### Finding the biaxial strain in the (0001) plane that gives ZnHgS2 (P3m1) a target band gap

We want the band gap of ZnHgS2 (P3m1) to come to 0.30 eV, give or take 0.01 eV, and we look for the biaxial strain in the (0001) plane that does this. Each run is a PBE+U calculation in Quantum ESPRESSO. Our choice is restricted to -3.6, -2.4, -1.2 and 0 %, because these are the only settings at which a run can be done.

At 0 %, the starting point, the result is 0.36 eV. With the first run at one end of the range giving too high a value, the search can only continue toward the other end. The next step is -2.4 %, which yields 0.30 eV. Since this lies within the tolerance, we stop here.